This entry tracks a search over pressure for SiO2 (C222_1). The target is a density of 2.522 g/cm³ within 0.020 g/cm³, and each run uses r2SCAN in the unnamed code. Of all possible settings, only 0, 1.5, 3 and 4.5 GPa can be used in a run.

First run at 0 GPa: 2.235 g/cm³. Result too low at this point. It is known that pressure raises the density. Following that, 1.5 GPa was tried and gave 2.391 g/cm³.

From the last two runs, a linear estimate gives roughly 2.8 GPa. The closest setting that can be run is 3 GPa, and it yields 2.511 g/cm³. This meets the tolerance. Search finished.